Minimum direct gap of crystals that contain arsenic: search for a target value

The aim is a crystal among 13 crystals that contain arsenic whose minimum direct gap is 1.48 eV, within 0.07 eV. The minimum direct gap is obtained with mBEEF in VASP for one candidate after another.

The table lists the known mean atomic mass of every candidate.

```
candidate	mean atomic mass (u)
SrCa2As2 (P-3m1)	63.52
TiRhAs (half-Heusler)	75.23
MgSiAsP (I2_12_12_1)	39.57
ZrRhAs (half-Heusler)	89.69
Be2GeSnAs4 (I-4)	63.63
NaLi2As (Heusler)	27.95
Al2In4As5P (P3m1)	76.57
GaAlAs2 (I-42d)	61.64
CdSiAs2 (I-42d)	72.58
GaAlAs2 (P-4m2)	61.64
HfRhAs (half-Heusler)	118.77
CaSiAsP (I2_12_12_1)	43.51
Al2GaAsP2 (Imm2)	43.43
```

Earlier data on crystals that contain arsenic show that the minimum direct gap is mostly smaller where the mean atomic mass is higher. This holds for crystals that contain arsenic and directs the search. NaLi2As comes first and gives a minimum direct gap of 2.71 eV. Too high, so the search moves to a higher mean atomic mass. TiRhAs, with 75.23 u, gives 1.78 eV. A linear estimate from the last two results gives a mean atomic mass of about 90.48 u. Of the remaining candidates, ZrRhAs (89.69 u) is closest. It yields 1.50 eV. The crystal matches the target of 1.48 eV. The search ends after three runs.